Which of 8 crystals of space group P3m1 has a Fermi velocity of 2.761 ×10⁵ m/s, within 0.100 ×10⁵ m/s? Candidates are calculated one at a time with RPBE in GPAW 26.7.0. The structures were relaxed beforehand with PBEsol.

Each candidate is listed with its known mean atomic mass:

| candidate | mean atomic mass (u) |
|---|---|
| AuBiTe2 | 165.3 |
| TiWC | 81.2 |
| ZrVCN | 42.0 |
| YAgTeO | 85.1 |
| CuAgPdBi | 121.7 |
| AuBiS2 | 117.5 |
| AuBiSe2 | 141.0 |
| TiMoC | 51.9 |

Earlier results for crystals of space group P3m1 indicate that those with a higher mean atomic mass mostly have a higher Fermi velocity, and the search uses this. The search starts with AuBiS2, whose Fermi velocity comes out as 5.314 ×10⁵ m/s. Next, with a lower mean atomic mass: TiMoC (51.9 u), giving 2.038 ×10⁵ m/s. Since the value is too low, the next candidate is TiWC, whose mean atomic mass is higher (81.2 u). Result: 2.210 ×10⁵ m/s. Too low. A candidate with a higher mean atomic mass is next, YAgTeO (85.1 u), which gives 2.879 ×10⁵ m/s. After four runs, the search stops with no crystal found. The results and the guiding rule place the required mean atomic mass between 81.2 u and 85.1 u. None of the remaining candidates lies there, and the nearest value obtained is 2.879 ×10⁵ m/s, for YAgTeO.